Goal: find, among 12 crystals that contain molybdenum, a crystal with a minimum direct gap of 1.478 eV, within 0.030 eV. We run LDA in PySCF on one candidate at a time. Before any of this, the crystal structures were relaxed using rev-vdW-DF2.

We already have the mean atomic mass for every candidate, listed below.

```
candidate	structure	mean atomic mass (u)
W3MoTe8	Pmm2	139.02
WMoSe4	P-6m2	99.28
WMo3Te5Se3	P3m1	112.22
Mo4Se7S	Pm	80.72
MoS2	P6_3/mmc	53.36
WMo3Se8	Pmm2	91.95
WMoS4	P-6m2	68.01
Mo4Te7Se	P3m1	113.00
WMo3Se7S	P3m1	88.05
Mo2TeSe2S	P3m1	84.92
WMo3Te3Se5	P3m1	104.11
MoSe2	P6_3/mmc	84.63
```

Looking at earlier results for crystals that contain molybdenum, we see that a higher mean atomic mass usually comes with a smaller minimum direct gap. That tells us where to look.

The first candidate is WMo3Te3Se5, which gives 0.646 eV.

Since the result is below the target, we pick MoS2 with its lower mean atomic mass of 53.36 u. That gives 1.679 eV.

A straight line through the last two results puts the target at a mean atomic mass of about 63.23 u. The closest remaining candidate is WMoS4, at 68.01 u, and it gives 1.470 eV.

This one meets the target of 1.478 eV within the tolerance, which makes it the crystal we were after.